The task is to find the biaxial strain in the (010) plane at which the mean nearest-neighbour distance of RuWO5 (Amm2) reaches 1.8928 Å, within 0.0010 Å. Calculations with PBEsol in VASP answer it. Settings are fixed in advance. They are 0, +0.75, +1.5 and +2.25 %, and runs are possible at these only.

A first calculation at 0 % gives 1.8801 Å. So far the result is too low. Since stretching a crystal usually moves its atoms apart, the search moves to +0.75 %. That run gives 1.8865 Å. The last two runs define a straight line. It meets the target near +1.49 %. The run is made at +1.5 %, the nearest setting, and gives 1.8930 Å. This lies within the tolerance. The search took three runs.